Screening of films that contain potassium for a target ionisation energy

The task was to find which of 10 films that contain potassium has an ionisation energy of 3.428 eV, within 0.100 eV. The ionisation energy was calculated for one candidate at a time with PBEsol in Quantum ESPRESSO.

Earlier calculations had given the following values of band gap for the candidates.

| candidate | crystal structure | film | band gap (eV) |
|---|---|---|---|
| KYF4(11-20) | R-3m | 5.9 Å | 6.3 |
| K3Se2Cl3O7(010) | – | 8 Å, Se at the surface | 2.4 |
| KCl(001) | rock salt | 12.5 Å | 5.0 |
| K4NaCl5(010) | Immm | 6.2 Å | 4.9 |
| KClO3(010) | P2_1/m | 5.6 Å | 5.5 |
| KCu3S2(100) | C2/m | 19.8 Å | 0.3 |
| K2Ge2Pb2O7(10-10) | P-3 | 10.0 Å | 2.5 |
| KNaI2(11-20) | R-3m | 9.4 Å | 3.4 |
| KHgSb(11-20) | P6_3/mmc | 7.2 Å | 0.2 |
| KLaTiO4(100) | P4/nmm | 7.6 Å | 3.0 |

The candidates were ordered using a trend found in earlier results for films that contain potassium: those with a larger band gap mostly had a higher ionisation energy.

A first calculation for KLaTiO4(100) returned 4.622 eV. To bring the value down, a smaller band gap was needed. KCu3S2(100), at 0.3 eV, was calculated and returned 3.444 eV. The requirement was met, and no further crystals were examined.